I used r2SCAN+SOC in the unnamed plane-wave code to find which of 17 crystals that contain indium reaches a density of 6.39 g/cm³. The tolerance was 0.20 g/cm³, and each run covered one candidate.

The mean atomic mass is already known for each candidate. Here it is:

<table>
<tr><th>candidate</th><th>structure</th><th>mean atomic mass (u)</th></tr>
<tr><td>InCuSe2</td><td>I-42d</td><td>84.08</td></tr>
<tr><td>Nb2InC</td><td>P6_3/mmc</td><td>78.16</td></tr>
<tr><td>Mg2InN</td><td>R-3m</td><td>44.36</td></tr>
<tr><td>In5Au6Bi</td><td>R32</td><td>163.74</td></tr>
<tr><td>InCuSn</td><td>R-3m</td><td>99.03</td></tr>
<tr><td>InCuO2</td><td>R-3m</td><td>52.59</td></tr>
<tr><td>La3InO</td><td>Pm-3m</td><td>109.51</td></tr>
<tr><td>In2Ni3Sn</td><td>P6/mmm</td><td>87.40</td></tr>
<tr><td>InTe</td><td>rock salt</td><td>121.21</td></tr>
<tr><td>HfIn3N4</td><td>Pm-3m</td><td>72.37</td></tr>
<tr><td>InGeB</td><td>P6_3/mmc</td><td>66.09</td></tr>
<tr><td>InAu</td><td>NiAs type</td><td>155.89</td></tr>
<tr><td>InCu2</td><td>P4/nmm</td><td>80.64</td></tr>
<tr><td>In3Au2</td><td>P-3m1</td><td>147.68</td></tr>
<tr><td>CaIn2</td><td>P6_3/mmc</td><td>89.91</td></tr>
<tr><td>Zn2InN</td><td>R-3m</td><td>64.90</td></tr>
<tr><td>In3Ru2Pb</td><td>Fmmm</td><td>125.63</td></tr>
</table>

The choice was guided by earlier results for crystals that contain indium. In those, a higher mean atomic mass mostly came with a higher density. The first candidate is InAu. Its density comes out as 11.69 g/cm³. The result is above the target. I moved to a crystal with a lower mean atomic mass, HfIn3N4 with 72.37 u. It comes out at 9.42 g/cm³. The value is too high. Next came Mg2InN, with a lower mean atomic mass of 44.36 u. That gives 4.35 g/cm³. The linear estimate from the last two results points to a mean atomic mass near 55.63 u. The closest remaining candidate is InCuO2, with 52.59 u. Its result is 6.39 g/cm³. This is the one. The search among the crystals stops here.